## Screening crystals of space group I-42m for a target minimum direct gap

Which of 11 crystals of space group I-42m has a minimum direct gap of 3.5 eV, within 0.1 eV? The minimum direct gap is calculated with PBE in Quantum ESPRESSO 7.5 for one candidate at a time. Previously calculated volumes per atom of the candidates are as follows.

| candidate | volume per atom (Å³) |
|---|---|
| Al4As3P | 22.80 |
| BaSrZr2O6 | 14.66 |
| LuYAl2O6 | 10.08 |
| Hf3TiO8 | 11.11 |
| Tl2CdSnTe4 | 34.47 |
| LaSc2BiO6 | 13.35 |
| MgZn3O4 | 12.28 |
| ScZn2CuSe4 | 24.10 |
| ZnCu2SiTe4 | 27.45 |
| SrCaTi2O6 | 11.82 |
| LiZn2InSe4 | 25.05 |

The choice relies on earlier results for crystals of space group I-42m: where the volume per atom is larger, the minimum direct gap is mostly smaller.

1. The first candidate is LuYAl2O6, with a minimum direct gap of 3.9 eV.
2. Above target. MgZn3O4, whose volume per atom is larger at 12.28 Å³, gives 1.3 eV.
3. The last two results, joined by a straight line, place the target near a volume per atom of 10.42 Å³. Hf3TiO8, with 11.11 Å³, is closest of those left. Result: 3.5 eV.

This crystal matches the target of 3.5 eV. The search ends after three runs.